Finding a crystal with a chosen band gap among films with (010) faces that contain nitrogen

A band gap of 1.4 eV, to within 0.1 eV, is sought among 11 films with (010) faces that contain nitrogen. Each candidate in turn is calculated with PBEsol in the unnamed code. Previous calculations give the mean nearest-neighbour distance for each of the candidates. These values are set out in the table that follows.

| candidate | crystal structure | film | mean nearest-neighbour distance (Å) |
|---|---|---|---|
| YScN2(010) | C2/m | 8.3 Å | 2.18 |
| GaInN2(010) | Cm | 8.4 Å | 1.96 |
| Al2In2PN3(010) | Cm | 8.8 Å | 1.98 |
| AlGa3PN3(010) | Cm | 5.0 Å | 1.93 |
| ZrHfTiN3(010) | Imm2 | 8.9 Å | 2.13 |
| Si2CN4(010) | P2_1/m | 6.9 Å | 1.53 |
| HfTi2NbN4(010) | C2/m | 6.1 Å | 2.02 |
| HfTi2CN2(010) | Imm2 | 8.7 Å | 2.08 |
| GaIn2AsN2(010) | Imm2 | 7.5 Å | 2.12 |
| SrN6(010) | Fddd | 5.7 Å | 1.37 |
| Si6P2N4O3(010) | – | 8 Å, P at the surface | 1.71 |

In earlier results for films with (010) faces that contain nitrogen, a smaller band gap was mostly found where the mean nearest-neighbour distance was larger. This relation, limited to films with (010) faces that contain nitrogen, is used to select candidates.

First, HfTi2CN2(010) is calculated, giving a band gap of 0.0 eV. The value is too low. A crystal with a smaller mean nearest-neighbour distance is taken next, Si6P2N4O3(010) (1.71 Å), and gives 1.4 eV. The crystal sought has therefore been found, after two runs.